Which of the films that contain nitrogen has the wanted ionisation energy?

This example searches among 9 films that contain nitrogen. The goal is an ionisation energy of 5.90 eV, within 0.08 eV. Each run calculates one candidate with LDA in VASP.

We already know the mean nearest-neighbour distance of every candidate from earlier calculations. The values are as follows.

```
candidate        crystal structure                     film  mean nearest-neighbour distance (Å)
Si6AsN5O3(110)                   –  14 Å, As at the surface                               1.7011
InAlN2(11-20)                 P3m1                    8.2 Å                               1.9053
Si15P2N18(0001)                  –    7 Å, P at the surface                               1.7057
InN(10-10)                wurtzite                    6.1 Å                               2.0493
ScInN2(110)                 P4/mmm                    4.5 Å                               2.1666
AlN(10-10)                wurtzite                    5.4 Å                               1.7847
AlGaPN(11-20)                 P3m1                    8.6 Å                               2.0157
Si2N2O(110)                 Cmc2_1                   18.7 Å                               1.6549
YScAl2N4(110)                    –    8 Å, Y at the surface                               2.0426
```

What do earlier results tell us? For films that contain nitrogen, the ionisation energy is mostly lower when the mean nearest-neighbour distance is larger. We pick candidates with this in mind.

1. The first candidate is AlGaPN(11-20). Its ionisation energy comes out as 5.11 eV.
2. The value is below the target. The next candidate should have a smaller mean nearest-neighbour distance. We take InAlN2(11-20), whose mean nearest-neighbour distance is 1.9053 Å. The result is 5.57 eV.
3. The last two results define a straight line. On it, the target falls at a mean nearest-neighbour distance of about 1.8261 Å. AlN(10-10) comes closest, with 1.7847 Å, and gives 5.93 eV.

This crystal is the one we were looking for.